**Finding the thickness of a film with (001) faces that gives SnS2 (Fd-3m) the wanted electron affinity**

For SnS2 (Fd-3m) we search for the thickness of a film with (001) faces that gives an electron affinity of 4.546 eV within 0.020 eV. Each run is a PBE0@PBE calculation in GPAW. The atomic positions and cell shapes used here were obtained earlier with PBE. Calculations can be done at 5.3, 7.9, 10.6 and 13.2 Å, and at no other setting.

The first run, at 7.9 Å, gives 4.465 eV.

Too low, but one point says nothing about the direction. A second run at 13.2 Å gives 4.612 eV.

Since the results at 7.9 Å and 13.2 Å bracket the target, we pick 10.6 Å, which lies between them, and get 4.541 eV.

That meets the target of 4.546 eV within the tolerance, so no further runs are needed.